Pressure as a control parameter for the maximum zone-centre phonon frequency without LO shift of MgO (rock salt)

The question addressed here is at which pressure the maximum zone-centre phonon frequency without LO shift of MgO (rock salt) reaches 414.3 cm⁻¹, within 5.0 cm⁻¹. It is answered by PBEsol calculations in the unnamed code. The set of settings at which runs are possible is limited to 0, 5, 10 and 20 GPa.

A first calculation at 0 GPa gives 388.1 cm⁻¹. The search began at an extreme of the available settings. The value obtained there was too low, which leaves only settings on one side. Of these, 5 GPa is taken next and gives 416.0 cm⁻¹. Since this is within the tolerance, the search terminates here, having required two runs.